The aim of this search is to find the strain along [001] under uniaxial stress at which the volume per atom of AlAs (zinc blende) reaches 23.45 Å³, within 0.02 Å³. Each setting is checked by a calculation with PBE in VASP. The available settings are -2.4, -1.2, 0, +1.2 and +2.4 %, and runs at any other setting are not possible.

The first run, at 0 %, gives 23.54 Å³. The latest result is too high. The next setting is taken from the side indicated by the fact that stretching a crystal usually gives it more volume, so the search proceeds to −2.4 %, where the value is 23.35 Å³. A straight line through the last two runs reaches the target at about −1.1 %. The nearest available setting is −1.2 %, which gives 23.44 Å³. The result is within the tolerance, so the workflow accepts it and stops the search.